Runs with SevenNet-l3i5 in SevenNet are used to pin down the strain along [111] under uniaxial stress at which the mean nearest-neighbour distance of NaLiS (half-Heusler) equals 2.6566 Å, to within 0.0010 Å. For reference, the available settings are 0, +0.8, +1.6 and +2.4 %, and no others.

We begin at +1.6 %, which gives 2.6670 Å. The value is above the target. With only one point the direction is unknown, so we try 0 %, which gives 2.6848 Å.

On a straight line through the last two results, the target would lie at about +2.53 %. The nearest setting to hand is +2.4 %. It gives 2.6572 Å. That is within the tolerance of the target, so the search stops here after three runs.

All runs so far, in the order they were made:

| strain (%) | mean nearest-neighbour distance (Å) |
|---|---|
| 1.6 | 2.6670 |
| 0 | 2.6848 |
| 2.4 | 2.6572 |